# Crystals that contain aluminium: screening by band gap

Target: a band gap of 1.062 eV ± 0.090 eV, sought among 14 crystals that contain aluminium. Each candidate is a separate PBEsol calculation in VASP 6.6.1.

Known values of mean atomic mass for all candidates:

```
candidate           mean atomic mass (u)
Al4GaInN6 (P1)                      31.4
Al6CoPt (P-6m2)                     52.0
Y2ScAl2N5 (R3m)                     34.7
CaAlCuSb2 (P3m1)                    74.8
Al2Ag2Se3S (C2)                     67.3
Sc2Al3InN6 (P-3m1)                  30.8
Al3Ga4InAs8 (R3m)                   67.1
YAl2GaN4 (P3m1)                     33.6
Al4SbAs2P (I-42m)                   51.3
Sc2AlGa3PN5 (P3)                    35.6
Al2CoRu (P4mm)                      53.5
Al4Cu (Immm)                        34.3
Al2Au2C3 (R3m)                      69.1
AlCdAgTe3 (Cm)                     105.0
```

Among crystals that contain aluminium, a higher mean atomic mass has mostly gone with a smaller band gap in earlier results. The search used this as a guide.

1. A first calculation for Al2Au2C3 returns 0.000 eV.
2. As the result falls short of the target, the next candidate has a lower mean atomic mass. Al4SbAs2P (51.3 u) yields 1.076 eV.

As this is close enough to the target of 1.062 eV, no further crystals were examined.